## Adjusting the mean nearest-neighbour distance of Si3Ge4Sn (Amm2) by biaxial strain in the (001) plane

The question addressed here is which biaxial strain in the (001) plane gives Si3Ge4Sn (Amm2) a mean nearest-neighbour distance of 2.4370 Å, with a tolerance of 0.0020 Å. The answer is obtained from r2SCAN calculations in VASP 6.6.1. Calculations are available only at the following settings: -1.2, 0, +1.2 and +2.4 %.

Starting at −1.2 %, the value obtained is 2.4147 Å. At this stage the result is too low. It is known that stretching a crystal usually moves its atoms apart. The search therefore moves to 0 %, where the calculated value is 2.4259 Å. Fitting a straight line to the two most recent runs gives an estimate of about +1.2 %. The nearest setting that can be used is +1.2 %, where the result is 2.4374 Å. As this lies within the tolerance, the search terminates here.

The following table records every run described above, in the order of execution.

\begin{tabular}{lr}
\hline
strain (\%) & mean nearest-neighbour distance (Å) \\
\hline
-1.2 & 2.4147 \\
0 & 2.4259 \\
1.2 & 2.4374 \\
\hline
\end{tabular}